### A screen of crystals of space group R3m by Debye temperature

Among 12 crystals of space group R3m, the question is which has a Debye temperature of 264 K, within 10 K. To answer it, candidates are calculated in turn with PET-OMat-S in UPET 0.3.1.

Earlier calculations give the mean nearest-neighbour distance for every candidate, as listed below.

```json
[
  {"candidate": "GaIn6As6P", "mean nearest-neighbour distance (Å)": 2.62},
  {"candidate": "AlFe4Pd2Bi", "mean nearest-neighbour distance (Å)": 2.54},
  {"candidate": "AgSbS2", "mean nearest-neighbour distance (Å)": 2.59},
  {"candidate": "In2TeC", "mean nearest-neighbour distance (Å)": 2.39},
  {"candidate": "Al3Ga4Sb7", "mean nearest-neighbour distance (Å)": 2.69},
  {"candidate": "ScAl2In2N5", "mean nearest-neighbour distance (Å)": 1.99},
  {"candidate": "VCu3Se3S", "mean nearest-neighbour distance (Å)": 2.30},
  {"candidate": "DyLuZn17", "mean nearest-neighbour distance (Å)": 2.62},
  {"candidate": "Si5Ge3Sn3C5", "mean nearest-neighbour distance (Å)": 2.09},
  {"candidate": "Mo3N2", "mean nearest-neighbour distance (Å)": 2.16},
  {"candidate": "Li2MnCo3O8", "mean nearest-neighbour distance (Å)": 1.90},
  {"candidate": "In4CdP4S", "mean nearest-neighbour distance (Å)": 2.56}
]
```

Earlier data on crystals of space group R3m show a tendency that helps here. Those with a larger mean nearest-neighbour distance mostly have a lower Debye temperature, and the next candidate is chosen accordingly.

1. First calculated is Li2MnCo3O8, and the result is 553 K.
2. The value is too high. A larger mean nearest-neighbour distance should help, so AlFe4Pd2Bi (2.54 Å) is next. Its result is 257 K.

This is close enough to 264 K, so this crystal is the answer to the search.